Matching a chosen lattice parameter a within crystals of space group Imm2

One at a time, 10 crystals of space group Imm2 are calculated with revPBE in GPAW until one has a lattice parameter a of 4.45 Å, within 0.05 Å. Below are the candidates and their already known mean atomic mass.

\begin{tabular}{lr}
\hline
candidate & mean atomic mass (u) \\
\hline
AlGaInP3 & 50.7 \\
ScAlGaN3 & 30.6 \\
Al2GaAsP2 & 43.4 \\
In3SbAsP & 95.4 \\
Al3As2P & 43.6 \\
Al3SbAsP & 51.4 \\
Si3Ge & 39.2 \\
YAlGaN3 & 37.9 \\
Ga3SbAsP & 72.8 \\
Al2GaSb2As & 73.7 \\
\hline
\end{tabular}

Earlier results suggest a rule for crystals of space group Imm2. Those with a higher mean atomic mass mostly show a larger lattice parameter a, and the next candidate is picked accordingly.

1. First candidate: Al3As2P. It gives 4.02 Å.
2. Too low. The next candidate should have a higher mean atomic mass, so Ga3SbAsP (72.8 u) is tried. It gives 4.16 Å.
3. Since the value is too low, In3SbAsP is chosen for its higher mean atomic mass of 95.4 u. Its result is 4.45 Å.

The crystal matches the target of 4.45 Å, so no further crystals need checking.